The aim here is to find the strain along [0001] under uniaxial stress at which the density of GaInBi2S6 (P-6m2) reaches 5.293 g/cm³, within 0.006 g/cm³. This is done with calculations using SevenNet-0 in SevenNet. It should be kept in mind that runs are possible only at -3, -1.5, 0, +1.5 and +3 %.

The first run, at 0 %, gives 5.240 g/cm³. At this stage the value is too low. Since stretching a crystal usually lowers its density, the search moved to −3 %, and the calculation there gave 5.291 g/cm³. The result is within the tolerance, so the search is complete after two runs.